Which of 8 crystals of space group P-6m2 has an effective hole mass of 1.0 mₑ, within 0.1 mₑ? The effective hole mass is calculated with optB88-vdW in SIESTA 5.4.2, one candidate at a time.

Earlier calculations give the minimum direct gap of each candidate:

| candidate | minimum direct gap (eV) |
|---|---|
| WMoS4 | 1.463 |
| WMo3S8 | 1.478 |
| La2ZnP2Te | 1.505 |
| WMoO4 | 1.236 |
| La2MgP2Te | 1.520 |
| GaInS2 | 0.711 |
| La2CdP2Te | 1.452 |
| MgZnO2 | 2.072 |

Earlier results hold a useful trend for crystals of space group P-6m2. Their effective hole masses mostly rise with their minimum direct gaps, so a larger minimum direct gap points to a larger effective hole mass, and this guides the choice.

We start with La2ZnP2Te and obtain 0.5 mₑ. The result is too low. With a larger minimum direct gap of 2.072 eV, MgZnO2 is next and gives 1.0 mₑ. That meets the tolerance. The search ends here after two runs.